Searching crystals that contain magnesium for a target minimum direct gap

The task is to identify which of 11 crystals that contain magnesium reaches a minimum direct gap of 2.58 eV within 0.10 eV. Calculations with PBE in VASP treat one candidate at a time. Earlier calculations give the mean nearest-neighbour distance of each candidate, listed in the following table.

| candidate | structure | mean nearest-neighbour distance (Å) |
|---|---|---|
| MgZn2S3 | P3m1 | 2.3752 |
| KMgCO3F | P-6m2 | 1.6910 |
| Ca2MgZn3O6 | R3 | 2.0283 |
| MgTiB2O6 | R-3 | 1.5230 |
| Mg4SiGe2SnN8 | P1 | 1.9043 |
| Mg2ZrTiO6 | P4/mmm | 2.1197 |
| Mg5ZnSe6 | Cmmm | 2.7256 |
| MgGeN2 | Pna2_1 | 1.9292 |
| Mg2SiSn2O8 | C2/m | 1.9323 |
| LiMgH3 | R3c | 1.9227 |
| YMg4NbO8 | I-4 | 1.9139 |

For crystals that contain magnesium, earlier results indicate that the mean nearest-neighbour distance and the minimum direct gap mostly move in opposite directions: a larger mean nearest-neighbour distance tends to accompany a smaller value of minimum direct gap. The choice of candidates follows this.

The first candidate is YMg4NbO8, with a minimum direct gap of 3.16 eV. Too high a value calls for a larger mean nearest-neighbour distance, so Mg2ZrTiO6 (2.1197 Å) follows. It gives 1.05 eV. From a linear estimate, the target corresponds to a mean nearest-neighbour distance of about 1.9705 Å. The search continues with Mg2SiSn2O8, whose mean nearest-neighbour distance of 1.9323 Å is nearest, and obtains 2.44 eV. Because the result is too low, LiMgH3 is calculated next. Its mean nearest-neighbour distance of 1.9227 Å is smaller, and it yields 4.33 eV. Because the result is too high, MgGeN2 is calculated next. Its mean nearest-neighbour distance of 1.9292 Å is larger, and it yields 2.64 eV. This crystal matches the target 2.58 eV, so the search stops here after five runs.